# Finding a crystal with a target ionisation energy among films that contain bromine

Among 10 films that contain bromine, the goal is an ionisation energy of 5.17 eV, within 0.10 eV. Candidates are calculated individually with PBE using VASP 6.6.1. All structures used here come from an earlier relaxation with PBEsol. For each candidate we already have the band gap from earlier calculations:

| candidate | crystal structure | film | band gap (eV) |
|---|---|---|---|
| PbBr2(100) | rutile | 17.6 Å | 2.598 |
| LiBr(10-10) | wurtzite | 14.3 Å | 4.946 |
| CaCdAsBr(11-20) | P-6m2 | 9.6 Å | 1.504 |
| BaBiBrO2(100) | I4mm | 6.1 Å | 1.585 |
| NaAgBrCl(11-20) | R3m | 8.1 Å | 2.402 |
| Cs3I2Br(100) | Cmmm | 15.7 Å | 3.399 |
| Tl2BrCl(11-20) | R-3m | 9.1 Å | 2.939 |
| Cs2BrCl(11-20) | R-3m | 5.0 Å | 4.191 |
| CsBr(110) | CsCl type | 12.0 Å | 3.985 |
| Mg3H2Br2Cl2(100) | – | 7 Å, Br at the surface | 4.228 |

In films that contain bromine, the band gap and ionisation energy have tended to move together in earlier results: a larger band gap mostly means a higher ionisation energy. That guides the search. Starting with Cs3I2Br(100), the calculated ionisation energy is 4.77 eV. That falls short, so the next candidate is CsBr(110), with a larger band gap of 3.985 eV. Its result is 5.19 eV. That is within tolerance, so this crystal is the answer to the search.